# Finding the pressure at which Te (R-3) reaches a wanted lattice parameter a

We look for the pressure at which Te (R-3) has a lattice parameter a of 12.24 Å (to within 0.01 Å), using r2SCAN in VASP 6.6.1. Runs can be performed at 0, 0.5, 1 and 2 GPa, but not at any intermediate setting.

The first calculation, at 0 GPa, yields 12.28 Å. Because pressure usually shortens the lattice parameters, a value that is too high points toward 1 GPa. That run gives 12.19 Å. Drawing a straight line through the latest two points puts the target near 0.44 GPa. At 0.5 GPa, the closest setting, the result is 12.23 Å. This matches the target of 12.24 Å within the tolerance, so the search ends.